Finding the biaxial strain in the (0001) plane at which C (P6_3/mmc) reached a chosen minimum direct gap

For C (P6_3/mmc), the biaxial strain in the (0001) plane was varied to bring the minimum direct gap to 4.890 eV, within 0.020 eV. Each run was a revPBE+D3(BJ) calculation in CP2K 2026.2. Runs were possible only at the settings -0.8, 0, +0.8 and +1.6 %, so the calculations were limited to these values.

I started at −0.8 %, which gave 5.237 eV. Since the first run had been at the end of the available settings and its value was too high, the remaining candidates all lay on one side. Running +0.8 % next gave 5.002 eV. A linear estimate based on the last two runs gave about +1.56 %. The run at the nearest available setting, +1.6 %, gave 4.882 eV. The result was within the tolerance, and the search ended here after three runs.